A screen of crystals that contain gallium by band gap

Among 8 crystals that contain gallium, one was sought with a band gap of 1.651 eV, within 0.040 eV. The PBE calculations, run in the unnamed code, took one candidate at a time.

The mean nearest-neighbour distance of the candidates had been calculated before, and the values appear in the table below.

| candidate | mean nearest-neighbour distance (Å) |
|---|---|
| Al4GaP5 (Imm2) | 2.38 |
| Ga5InP6 (Cm) | 2.39 |
| AlGa4In7As12 (P1) | 2.54 |
| Al2Ga3BP6 (Cm) | 2.21 |
| Sc3GaN4 (I4/mmm) | 2.22 |
| Al5GaAs3P3 (P31m) | 2.41 |
| AlGaTeO6 (P-42_1m) | 1.93 |
| Al5GaN6 (Cm) | 1.91 |

The choice of candidates drew on a pattern seen earlier in crystals that contain gallium: where the mean nearest-neighbour distance was larger, the band gap was mostly smaller.

1. The calculation for Al5GaAs3P3, the first candidate, gave 1.357 eV.
2. Since the value was below the target, Al4GaP5 was tried next, with a smaller mean nearest-neighbour distance of 2.38 Å. The result was 1.633 eV.

That was close enough to 1.651 eV, so this crystal was the one the search had been looking for. It took two runs.